We wish to know the share of Pb replaced by Sn at which the lattice parameter a of PbSe (rock salt) comes to 6.146 Å, give or take 0.009 Å. Calculations with r2SCAN, carried out in the unnamed plane-wave code, will settle the question. The calculations can be carried out only at the following settings: 0, 25, 50, 75 and 100 %.

At 0 % the calculation gives 6.181 Å. The opening run, at an extreme setting, gave too high a value. That leaves settings on a single side. Next is 50 %, with a result of 6.101 Å.

The straight line through the last pair of points crosses the target at about 22 %, so the next run is at 25 %, the nearest setting. It yields 6.142 Å. That result is close enough to the target of 6.146 Å, and the search ends after three runs.